We have been determining, by calculation with SevenNet-l3i5 in SevenNet, which biaxial strain in the (001) plane gives Na3VO4 (I-42m) a mean nearest-neighbour distance of 1.9744 Å to within 0.0004 Å. The calculations could only be carried out at 0, +0.8, +1.6 and +2.4 %, so the answer has to be read from these settings.

Our starting point was 0 %, where the calculation gave 1.9688 Å.

The value obtained so far was too low, and since stretching a crystal usually moves its atoms apart, the search moved to +1.6 %, which gave 1.9745 Å.

Since this is within the tolerance, the search was complete.